Searching over the biaxial strain in the (100) plane for a wanted in-plane stress in Sb2O5 (P2_1/c)

The aim is to find the biaxial strain in the (100) plane at which Sb2O5 (P2_1/c) has an in-plane stress of 2.1 GPa, to within 0.5 GPa. The runs use PBEsol in the unnamed code. Only a fixed set of settings can be run here: -1.6, -0.8, +0.8 and +1.6 %.

At −1.6 %, the result is −4.8 GPa.

The value so far is too low. Since more stretching needs more tensile stress, the next setting to try is +0.8 %. It gives 2.3 GPa. That is within the tolerance, so the search stops here.